Runs with r2SCAN+D4 in VASP are used to pin down the biaxial strain in the (0001) plane at which the mean nearest-neighbour distance of Sb2Te3 (R-3m) equals 3.056 Å, to within 0.002 Å. Runs can only be done at -1, 0, +1 and +2 %. Nothing in between is available.

We begin at 0 %, which gives 3.035 Å. Current result too low. Physically, stretching a crystal usually moves its atoms apart. That points towards +1 %, which returns 3.045 Å. A straight line through the last two runs reaches the target at about +2.1 %. The nearest setting available is +2 %, which gives 3.056 Å. This meets the target of 3.056 Å to within the tolerance, and the search ends.

For the record, every run described above, oldest first:

| strain (%) | mean nearest-neighbour distance (Å) |
|---|---|
| 0 | 3.035 |
| 1 | 3.045 |
| 2 | 3.056 |